Here 11 films that contain zirconium are searched for a density of states near the Fermi level of 1.36 states/eV per atom, within 0.04 states/eV per atom, with one candidate at a time calculated by PBE in Quantum ESPRESSO 7.5. Values of the mean nearest-neighbour distance for all candidates are available from earlier calculations and appear below.

\begin{tabular}{lrrr}
\hline
candidate & crystal structure & film & mean nearest-neighbour distance (Å) \\
\hline
Zr4CoAu(100) & I422 & 13.3 Å & 2.69 \\
Zr3Ti2C5(001) & – & 12 Å, Ti at the surface & 2.20 \\
ZrTiN(010) & Cmmm & 15.4 Å & 2.15 \\
SrZrAl2Ge2(010) & Imm2 & 6.4 Å & 2.66 \\
Zr2HfN3(10-10) & – & 8 Å, Hf at the surface & 2.23 \\
Zr2Hf2N3(11-20) & R3m & 6.4 Å & 2.12 \\
ZrVSi(100) & P4/nmm & 3.7 Å & 2.54 \\
ZrHf(10-10) & R-3m & 5.5 Å & 2.98 \\
Zr2Ag(001) & I4/mmm & 12.1 Å & 3.01 \\
ZrHfSi4(010) & Amm2 & 5.5 Å & 2.54 \\
ZrIr3(111) & Cu3Au type & 6.9 Å & 2.75 \\
\hline
\end{tabular}

For films that contain zirconium, earlier results indicate that the density of states near the Fermi level is mostly higher where the mean nearest-neighbour distance is larger. The search uses this as a guide.

To begin with, ZrTiN(010) is calculated and yields 0.83 states/eV per atom. That is too low, so a crystal with a larger mean nearest-neighbour distance comes next: ZrVSi(100), whose mean nearest-neighbour distance is 2.54 Å. It gives 1.34 states/eV per atom. The crystal thus meets the target within the tolerance, and the search ended.